### Dependence of the in-plane stress of MnCo (CsCl type) on the biaxial strain in the (111) plane and choice of a working point

We look for the biaxial strain in the (111) plane that brings the in-plane stress of MnCo (CsCl type) to 11.90 GPa within 1.00 GPa, calculating with PBEsol in VASP 6.6.1. We can perform runs at -3, -1.5, +1.5 and +3 %, but at no other settings.

At +1.5 %, the starting point, the calculation gives 6.54 GPa. Because more stretching needs more tensile stress, a result that is too low tells us which side to search next. The protocol takes +3 % and obtains 12.45 GPa. With this the target of 11.90 GPa is met within the tolerance, and the search is complete. Interpolation between the calculated points suggests that 11.90 GPa is met exactly at about +2.86 %.